Selecting one of the crystals that contain cobalt by its density

Which of 15 crystals that contain cobalt has a density of 13.140 g/cm³, within 0.300 g/cm³? Candidates are calculated one at a time with MACE-MPA-0 in MACE 0.3.16. The mean atomic mass of each candidate is already known and is listed below.

| candidate | mean atomic mass (u) |
|---|---|
| Mn3Co4WP4 (Pm) | 59.0 |
| MnCoPd2 (Cm) | 81.7 |
| TiAl3Co3Mo (R-3m) | 50.2 |
| CdCoB2 (Amm2) | 48.2 |
| CoAg2Sn (Heusler) | 98.3 |
| TaCoRe (P3m1) | 142.0 |
| CoSb3 (Im-3) | 106.1 |
| MnCo3 (P4/mmm) | 57.9 |
| Ti4CoIr7 (C2/m) | 133.0 |
| Mn4Co4CN (P4/mmm) | 48.2 |
| Al4Co3 (Cm) | 40.7 |
| Mn2CoNi12Pt (I4/mmm) | 66.8 |
| Co2Pt2SiGe (P-6m2) | 101.5 |
| CdCo (P6/mmm) | 85.7 |
| Co2Si (P6_3/mmc) | 48.7 |

The choice of candidates is guided by earlier results for crystals that contain cobalt. In these, the density is mostly higher when the mean atomic mass is higher. The first candidate is CdCoB2, with a density of 7.088 g/cm³. The value lies below the target. The next choice is CoSb3, with a higher mean atomic mass of 106.1 u. It gives 7.413 g/cm³. This result is too low, so the next candidate should have a higher mean atomic mass. It is TaCoRe, with a mean atomic mass of 142.0 u, and gives 15.871 g/cm³. A linear estimate from the last two results places the target near a mean atomic mass of 130.4 u. The closest remaining candidate is Ti4CoIr7, at 133.0 u, which gives 14.268 g/cm³. By the search rule and the results so far, the wanted crystal should have a mean atomic mass from 106.1 u to 133.0 u. Among the untried candidates, none has a mean atomic mass in this range. The search therefore ends here. The closest result is 14.268 g/cm³, obtained for Ti4CoIr7.